We now ask at which biaxial strain in the (001) plane the mean nearest-neighbour distance of Zn2SeS (P-4m2) reaches 2.346 Å, to within 0.001 Å, and we answer this with calculations using r2SCAN+rVV10 in VASP 6.6.1. The only settings at which we can run the calculation are -3, -2, -1 and 0 %.

Our first run is made at 0 % and returns 2.365 Å.

We know that stretching a crystal usually moves its atoms apart. With the current value too high, this points us toward -2 %, and the run there gives 2.352 Å.

A straight line through the last two runs reaches the target at about -2.9 %. The nearest available setting is -3 %, which gives 2.346 Å.

The result therefore lies close enough to the target of 2.346 Å, and we stop after three runs.